For SiGeO4 (Cc), I want to know at which biaxial strain in the (100) plane the minimum direct gap equals 4.73 eV to within 0.01 eV. I run VASP with BLYP at a series of settings to find out. All structures were relaxed beforehand with r2SCAN, and I kept them fixed for the calculations reported here. I can only run calculations at the following settings: -1, 0, +1 and +2 %.

At +2 % I get 4.65 eV. First run: extreme setting, value too low. Remaining settings lie on one side. Run at 0 % gives 4.70 eV.

Drawing a straight line through the last two results, I estimate the target at roughly -1.2 %. I ran the closest available setting, -1 %, and got 4.73 eV. Since this is within the tolerance, no further runs were needed.